The question was which of 11 crystals of space group Cm comes to a transverse speed of sound of 3.3 km/s, within 0.1 km/s. I calculated the transverse speed of sound one candidate at a time with PBEsol in the unnamed plane-wave code.

For each candidate, the mean nearest-neighbour distance is known from earlier calculations. Here they are:

```
candidate     mean nearest-neighbour distance (Å)
Sc3AlInN5                                   2.156
AlGaIn2Sb3As                                2.599
AlIn4Sb5                                    2.759
Ga3InTe2S4                                  2.370
ZnHgSe2                                     2.497
Ga3InN4                                     1.967
Sc3AlGaInN6                                 2.151
B6PN5                                       1.596
Si2C                                        1.860
Si8Sn3C                                     2.223
Si7Ge4Pb                                    2.390
```

Since earlier results for crystals of space group Cm show that a larger mean nearest-neighbour distance mostly comes with a lower transverse speed of sound, I let this guide the choice. To begin with I took Si2C, which gave 5.6 km/s. This was too high, which called for a larger mean nearest-neighbour distance. I chose Sc3AlInN5 at 2.156 Å, and the result was 5.1 km/s. Being too high, the result pointed to a crystal with a larger mean nearest-neighbour distance. That was Si7Ge4Pb, at 2.390 Å, with a result of 3.3 km/s. That matches 3.3 km/s, so this crystal is the one the search was after.